Finding the biaxial strain in the (0001) plane that gives Si5Ge9 (R3m) the minimum direct gap we want

This example shows how to search for the biaxial strain in the (0001) plane that brings the minimum direct gap of Si5Ge9 (R3m) to 0.690 eV, within 0.020 eV. Each run is a PBE calculation in CP2K. We are limited to a fixed set of settings here, namely -1.6, -0.8, 0, +0.8 and +1.6 %, so no other values can be chosen.

Starting at 0 %, we obtain 0.495 eV. Since the result is too low and one point tells us nothing about the direction, we add a run at +1.6 %. This gives 0.229 eV.

If we draw a straight line through the last two results, it meets the target at roughly −1.17 %. We therefore run at −0.8 %, the closest available setting, and get 0.601 eV. The last two runs define a straight line, which crosses the target near −1.37 %. The closest setting on offer is −1.6 %. It gives 0.692 eV. That is close enough to the target of 0.690 eV, and we can stop.